Exercise: at which biaxial strain in the (0001) plane does the mean nearest-neighbour distance of Pb2TeS (R-3m) reach 3.06 Å, within 0.01 Å? We answer this with r2SCAN calculations in VASP. Consider only -1.5, 0, +1.5 and +3 %, since runs at any other setting are not possible here.

We begin at 0 % and obtain 3.08 Å.

The current result is too high. It is known that stretching a crystal usually moves its atoms apart. The search therefore moves to -1.5 %, which gives 3.06 Å.

This lies within the tolerance, and the search ends.